The aim is to find the strain along [11-20] under uniaxial stress at which NdIr3B2 (P6/mmm) has a transverse strain of 0.7 %, to within 0.1 %. Calculations were performed with MACE-MPA-0 using MACE. The search is restricted to the computed settings, namely -2.4, -1.2, +1.2 and +2.4 %.

The search begins at +2.4 %, where the result is -0.7 %. As a crystal that is stretched in one direction usually shrinks across it, and the value obtained so far was too low, the search continued with +1.2 %. The result was -0.4 %. On a straight line through the last two results, the target lies at approximately -3.2 %. At -2.4 %, the closest available setting, the value is 0.8 %. The search therefore ends, having required three runs in total.